Which of 8 crystals of space group Imm2 has a maximum atomic spin moment of 1.5 μB, within 0.1 μB? We calculate the maximum atomic spin moment for one candidate at a time, with PBEsol in SIESTA 5.4.2. We start from the volume per atom values of the candidates, which come from earlier calculations:

| candidate | volume per atom (Å³) |
|---|---|
| MnZnCdS3 | 21.37 |
| NbCrO4 | 17.31 |
| Mn2CdSe2S | 24.81 |
| MgCo2O3 | 11.36 |
| TiRuGe2O8 | 10.13 |
| NbVO4 | 17.59 |
| ZnCdNiO3 | 12.81 |
| HfVP2 | 15.38 |

Among crystals of space group Imm2, a larger volume per atom mostly goes with a larger maximum atomic spin moment, according to earlier results. This helps us choose.

The calculation for HfVP2, the first candidate, gives 0.0 μB. Too low. We pick a crystal with a larger volume per atom, MnZnCdS3 (21.37 Å³), and get 4.1 μB. Fitting a straight line to the last two points suggests a volume per atom of about 17.57 Å³. The candidate closest to that is NbVO4 (17.59 Å³): 1.5 μB. That matches 1.5 μB closely enough, and we have found our crystal.